## Which biaxial strain in the (001) plane brings Sr2TiMnO6 (P4/mmm) to the wanted volume per atom

Here is how I looked for the biaxial strain in the (001) plane that brings the volume per atom of Sr2TiMnO6 (P4/mmm) to 11.61 Å³, within 0.03 Å³. All runs used PBEsol in VASP. Only -1.6, -0.8, 0, +0.8 and +1.6 % are available as settings for these runs.

The run at 0 % came first, with 11.34 Å³.

With the current value too low, and given that stretching a crystal usually gives it more volume, the sensible next step was +0.8 %. It produced 11.46 Å³.

A linear estimate from the last two runs gives about +1.80 %. Running at +1.6 %, the nearest setting available, gave 11.59 Å³.

Since that falls inside the tolerance, no further runs were needed. In total it took three runs.

All of the runs above are collected here in the order I ran them.

```
strain (%)  volume per atom (Å³)
0                          11.34
0.8                        11.46
1.6                        11.59
```